**Matching the Fermi velocity of ZrHfN2 (P4/mmm) to a target through the biaxial strain in the (001) plane**

Using VASP 6.6.1 and LAK, we sought the biaxial strain in the (001) plane at which the Fermi velocity of ZrHfN2 (P4/mmm) comes to 10.19 ×10⁵ m/s, with a tolerance of 0.01 ×10⁵ m/s. The geometries come from an earlier PBEsol relaxation. Runs are available only at 0, +0.8, +1.6 and +2.4 %.

First result: 10.38 ×10⁵ m/s, at 0 %. Since the first run was already at an end of the range and came out too high, all remaining settings lie on one side. +0.8 % is next and gives 10.28 ×10⁵ m/s. A straight line through the last two runs reaches the target near +1.52 %. The nearest available setting, +1.6 %, gives 10.20 ×10⁵ m/s. That matches 10.19 ×10⁵ m/s within tolerance, so the search stops here, after three runs.